Take GaIn3As2N2 (Cmm2). Which share of In replaced by Al gives it a density of 4.892 g/cm³, to within 0.090 g/cm³? We'll find out by running PBE in Quantum ESPRESSO 7.5. The choices are 0, 33.3, 66.7 and 100 %. Those are the only settings we can run.

We start at 33.3 %. That gives 5.471 g/cm³.
That's too high. One run doesn't tell us which way to go. So we try 66.7 % next. It gives 4.898 g/cm³.
That is within the tolerance. We stop here.